Which of 10 crystals of space group Pm-3m has a maximum zone-centre phonon frequency without LO shift of 1287.6 cm⁻¹, within 40.0 cm⁻¹? The maximum zone-centre phonon frequency without LO shift is calculated with r2SCAN in GPAW for one candidate at a time. The table below lists the volume per atom of every candidate, taken from earlier calculations.

| candidate | volume per atom (Å³) |
|---|---|
| Ca3AsI3 | 34.62 |
| Sc3SnC | 18.52 |
| Lu3TlC | 21.41 |
| Mg3ZnS4 | 17.28 |
| Lu3AlC | 21.01 |
| LaAl6 | 31.39 |
| CeB6 | 9.95 |
| YB6 | 9.76 |
| SrB6 | 10.51 |
| Y3InC | 23.71 |

For crystals of space group Pm-3m, earlier results indicate that the volume per atom and the maximum zone-centre phonon frequency without LO shift mostly move in opposite directions: a larger volume per atom tends to accompany a smaller value of maximum zone-centre phonon frequency without LO shift. The choice of candidates follows this.

Starting with YB6, the maximum zone-centre phonon frequency without LO shift is found to be 1349.7 cm⁻¹.

To bring the value down, the next candidate is SrB6, with a larger volume per atom of 10.51 Å³. Its result is 1204.9 cm⁻¹.

Too low a value calls for a smaller volume per atom, so CeB6 (9.95 Å³) follows. It gives 1300.3 cm⁻¹.

This crystal fulfils the condition, which concludes the search.